### Matching a target Debye temperature among crystals that contain phosphorus

Among 10 crystals that contain phosphorus, which one comes to a Debye temperature of 331 K, within 8 K? To find out, SevenNet-0 calculations are run in SevenNet, one crystal at a time. The table below gives the known mean atomic mass of each candidate.

```
candidate      structure  mean atomic mass (u)
ScP            rock salt                 37.97
Ca2LaSiP            P4mm                 55.62
Ga3In3As5P            P1                 79.93
ZrCoP       half-Heusler                 60.38
AlGaIn3P5            R3m                 59.60
In5SbAs2P2           R3m                 90.77
Al4As3P             Amm2                 45.46
Al2In3BP6             Cm                 49.59
Al4SbAsP2          P-42m                 45.82
Nb4As3P               P1                 78.42
```

The choice is guided by a trend seen earlier for crystals that contain phosphorus. Those with a higher mean atomic mass mostly show a lower Debye temperature.

1. The search begins with ScP, whose Debye temperature is 469 K.
2. The result is too high. We move to a crystal with a higher mean atomic mass, ZrCoP (60.38 u), which gives 349 K.
3. That is above the target, so the next candidate has a higher mean atomic mass: Nb4As3P, at 78.42 u. It gives 336 K.

Since this lies within the tolerance, the search ends with this crystal.